**Finding the pressure at which CaLaTi2O6 (Fm-3m) reaches a set lattice parameter a**

Problem: at which pressure does the lattice parameter a of CaLaTi2O6 (Fm-3m) reach 7.799 Å, within 0.004 Å? Calculations with PBE in GPAW answer this. Results can be obtained for 0, 1.5, 3, 4.5 and 6 GPa, and for no other settings.

A first calculation at 0 GPa yields 7.850 Å. So far the result is too high, and pressure usually shortens the lattice parameters. This points to 1.5 GPa as the next setting. It gives 7.829 Å. A straight line through the last two runs reaches the target at about 3.6 GPa. The nearest available setting is 3 GPa, which gives 7.808 Å. Right direction, too short a step: 4.5 GPa is tried next and gives 7.789 Å. Final answer: none of the settings works. The results for 3 GPa and 4.5 GPa, two neighbouring settings, bracket the target of 7.799 Å, but both lie outside the tolerance. The best is 3 GPa, with 7.808 Å. Linear interpolation reaches the target at roughly 3.7 GPa.

The table below collects every run from the steps above, in the order they were carried out.

| pressure (GPa) | a (Å) |
|---|---|
| 0 | 7.850 |
| 1.5 | 7.829 |
| 3 | 7.808 |
| 4.5 | 7.789 |